The question is at which shear strain between [11-20] and [1-100] the mean nearest-neighbour distance of SiC (wurtzite) reaches 1.8692 Å, within 0.0009 Å. I answered it with calculations using PBEsol+D3(BJ) in SIESTA. The available runs are at 0, +2.25, +4.5 and +6.75 %, and computing at any other setting was not possible.

I began at +2.25 % and got 1.8745 Å. To see which way to go from a value that is too high, a second run at +6.75 % is needed. It gives 1.8633 Å.

The last two results, joined by a straight line, hit the target at roughly +4.4 %. So next is +4.5 %, giving 1.8687 Å. That is within tolerance of the target, so the search stops here.